We ask which of 10 crystals of three elements has a mean nearest-neighbour distance of 2.51 Å, within 0.03 Å. The mean nearest-neighbour distance is calculated with PBEsol in VASP 6.6.1, one candidate at a time.

The following table gives the mean atomic mass, already available for all candidates.

```
candidate,mean atomic mass (u)
Fe3Ge2Pb (P6/mmm),86.67
CdSnP2 (I-42d),73.27
Hf2Si3C5 (P3m1),50.13
TaNb5P6 (R3),69.28
AlAuF4 (Cmmm),49.99
K2SnO3 (Pnma),40.82
Ni2Ir3Ru (P3m1),132.52
Hf3GeO8 (P3),61.34
Co5NiIr2 (C2/m),92.22
InBiSb2 (P-4m2),141.83
```

Earlier results for crystals of three elements show that those with a higher mean atomic mass mostly have a larger mean nearest-neighbour distance. This trend guides the choice among the candidates. Starting with AlAuF4, we obtain a mean nearest-neighbour distance of 1.91 Å. That falls short of the target, which points to a higher mean atomic mass. The next candidate is Co5NiIr2 (92.22 u), and it yields 2.52 Å. That crystal meets the target within the tolerance, so the search concludes here, having taken two runs.